### Data on YSc2In2N5 (Imm2): biaxial strain in the (001) plane and the resulting band gap

The question is which biaxial strain in the (001) plane gives YSc2In2N5 (Imm2) a band gap of 2.39 eV, within 0.01 eV. It is answered by calculations with HSE06, carried out in the unnamed code. Each structure had first been relaxed with PBEsol. Calculations are available only at the following settings: -0.8, 0, +0.8 and +1.6 %.

At 0 %, the first run yields 2.32 eV. The value is too low. As a single run gives no direction, a second is made at −0.8 %, giving 2.27 eV.

The last two runs, joined by a straight line, point to about +1.12 %. The nearest setting that can be used is +0.8 %, giving 2.37 eV. This is closer, but not yet close enough, so +1.6 % is tried next, further in the same direction. It gives 2.39 eV. At +1.6 %, with 2.39 eV, the target of 2.39 eV is met after four runs.